Among 11 crystals that contain scandium, the one with a density of 5.47 g/cm³, within 0.09 g/cm³, is sought. The density is calculated with PBE+D3(BJ) in VASP 6.6.1 for one candidate at a time. Known values of the mean atomic mass for the candidates are collected in the table below.

```
candidate           mean atomic mass (u)
ScBiSb2Te3Se3 (Pm)                111.72
ScAgI4 (P2/m)                     110.07
ScB2As3 (P-6m2)                    48.56
ScAl2BN4 (Amm2)                    20.72
ScSb3Te3Se3 (R3m)                 102.99
Sc3InSe3S3 (R3m)                   58.28
ScSbTe2Se (C2/m)                  100.18
Sc2Te3 (R-3m)                      94.54
LuScCl2O2 (P4mm)                   53.80
ScBiO3 (Pmm2)                      60.39
Sc3SbTe6 (R3m)                    102.22
```

Candidates are selected using a trend found in earlier results for crystals that contain scandium: those with a higher mean atomic mass mostly have a higher density.

1. The calculation of Sc3SbTe6 is carried out first and gives 5.81 g/cm³.
2. The last result exceeds the target. A candidate with a lower mean atomic mass is therefore calculated: ScSbTe2Se (100.18 u), which yields 5.86 g/cm³.
3. The result for ScSbTe2Se moved away from the target, contrary to the rule of thumb, which shows that the mean atomic mass is not the only factor. The search is continued. A lower mean atomic mass is sought in the next candidate because the last result lies above the target. This leads to Sc2Te3, with 94.54 u, which gives 5.52 g/cm³.

The search ends here, since this crystal reaches the target of 5.47 g/cm³ within the tolerance after three runs.